### Screening crystals that contain sulfur by density of states near the Fermi level

The task is to find, among 13 crystals that contain sulfur, a crystal whose density of states near the Fermi level is 0.383 states/eV per atom within 0.020 states/eV per atom. Each candidate is calculated in turn with LDA, using CP2K 2026.2.

The mean nearest-neighbour distance of every candidate is already known from earlier calculations. The table lists these values.

\begin{tabular}{lrr}
\hline
candidate & structure & mean nearest-neighbour distance (Å) \\
\hline
AgS & C2/c & 2.412 \\
GaGeSbS4 & I-4m2 & 2.449 \\
Na2Mn2CS & P4mm & 2.301 \\
Cd4Se3S & P4/mmm & 2.733 \\
MoSO & P4/nmm & 2.229 \\
TiHS2 & Cmcm & 1.991 \\
CdSnS2 & P4/mmm & 2.762 \\
ZnPb2Te2S & P-3m1 & 2.876 \\
CuBiS2 & R3m & 2.361 \\
Cd2TeS & P4/mmm & 2.854 \\
ZrS & rock salt & 2.560 \\
ZnGeS2 & R-3m & 2.543 \\
HS & zinc blende & 1.866 \\
\hline
\end{tabular}

Guide for the search: in earlier results for crystals that contain sulfur, a larger mean nearest-neighbour distance mostly came with a lower density of states near the Fermi level. The calculation for MoSO, the first candidate, gives 0.519 states/eV per atom. The value exceeds the target. A crystal with a larger mean nearest-neighbour distance is next, GaGeSbS4 with 2.449 Å, and it gives 0.129 states/eV per atom. Linear estimate for the mean nearest-neighbour distance: about 2.306 Å. The nearest remaining candidate, Na2Mn2CS at 2.301 Å, gives 0.645 states/eV per atom. A straight line through the last two results puts the target at a mean nearest-neighbour distance of about 2.376 Å. Of the remaining candidates, CuBiS2 comes nearest, at 2.361 Å, and gives 0.479 states/eV per atom. Above the target: the next choice is AgS, with a larger mean nearest-neighbour distance of 2.412 Å, giving 0.381 states/eV per atom. After five runs, AgS gives 0.381 states/eV per atom and meets the target.